We search 13 crystals of space group P3m1 for one with a density of 4.21 g/cm³, within 0.10 g/cm³. Each candidate is calculated in turn with rev-vdW-DF2 in CP2K.

Below, each candidate is shown with its mean atomic mass, which is known beforehand.

| candidate | mean atomic mass (u) |
|---|---|
| ZrHfWSe6 | 103 |
| ZrMoTeS3 | 68 |
| Zr4TeSe6S | 83 |
| Al5InP6 | 36 |
| HfReSe2S2 | 98 |
| SiGe2 | 58 |
| ScGe2SbTe5 | 106 |
| Al5InN6 | 28 |
| GeSn6C5 | 70 |
| Al5InAs6 | 58 |
| HfSiC2 | 58 |
| Ta2WMoS8 | 75 |
| ZrMoTe3Se | 108 |

Earlier results for crystals of space group P3m1 show that those with a higher mean atomic mass mostly have a higher density. This guides the choice of candidates.

1. First we calculate Zr4TeSe6S and obtain 5.35 g/cm³.
2. Too high, so we pick a lower mean atomic mass. For ZrMoTeS3, with 68 u, we get 5.26 g/cm³.
3. This is too high, so we go to a crystal with a lower mean atomic mass: SiGe2, whose mean atomic mass is 58 u. It gives 4.24 g/cm³.

With 4.24 g/cm³, SiGe2 meets the target of 4.21 g/cm³, after three runs.